## A target substitution energy among point defects in crystals that contain bismuth

This search goes through 13 point defects in crystals that contain bismuth for a substitution energy of 2.310 eV, within 0.200 eV. HSE06 calculations in the unnamed plane-wave code treat one candidate at a time.

Known values of the change in volume per atom, from earlier calculations:

```
candidate  crystal structure                      defect  change in volume (%)
InBiO3                   R3c  Ga-doped, cell of 40 atoms                -1.721
In2SnBi2                C2/m  Cd-doped, cell of 30 atoms                -0.254
Al4Bi2O9                Pbam  Sb-doped, cell of 30 atoms                -0.531
BiVO4               I4_1/amd   S-doped, cell of 36 atoms                 6.809
Pt2Bi2O7               Fd-3m  As-doped, cell of 44 atoms                 0.027
SrAgBiSe3             P2_1/m  Sn-doped, cell of 24 atoms                -0.731
MoBi6O12                 R-3  Ge-doped, cell of 57 atoms                 0.737
LiRuBi2O6             P2_1/c  Sn-doped, cell of 40 atoms                -0.016
SrBi2O6                P-31m  Se-doped, cell of 27 atoms                 4.696
BaBiO3                   R-3   P-doped, cell of 30 atoms                 3.405
Pd9Sn2Bi              P4/mmm  Pb-doped, cell of 24 atoms                 0.855
BaBBiS4                  P-1  Zn-doped, cell of 42 atoms                -0.324
Cu3BiSe4               I-42m  Zr-doped, cell of 32 atoms                -0.853
```

Among point defects in crystals that contain bismuth, a larger change in volume per atom has mostly gone with a higher substitution energy in earlier results. The choice follows this trend. For Ge-doped MoBi6O12, the first candidate, the substitution energy comes out as -0.765 eV. The result falls short of the target, so a crystal with a larger change in volume per atom follows. Se-doped SrBi2O6, with 4.696 %, gives 2.235 eV. That matches 2.310 eV within the tolerance. The search stops after two runs.